Determination of the biaxial strain in the (11-20) plane at which MgO (wurtzite) attains a target minimum optical phonon frequency

The aim was to find the biaxial strain in the (11-20) plane for which the minimum optical phonon frequency of MgO (wurtzite) equals 182 cm⁻¹ to within 1 cm⁻¹. To this end, PBEsol calculations were run with VASP 6.6.1. The accessible settings are restricted to -3, -1.5, 0, +1.5 and +3 %, and no runs are possible at any other value.

The starting point was 0 %, for which 192 cm⁻¹ was found. With the value above the target and only one run available, a second point was required. At −1.5 %, 194 cm⁻¹ was obtained. The value moved away from the target with the last step. A run at +3 %, on the opposite side, gave 172 cm⁻¹. According to a straight line through the last two runs, the target lies at about +1.0 %. The closest setting available, +1.5 %, gave 181 cm⁻¹. The target of 182 cm⁻¹ is thus met within the tolerance, and the search is ended after four runs.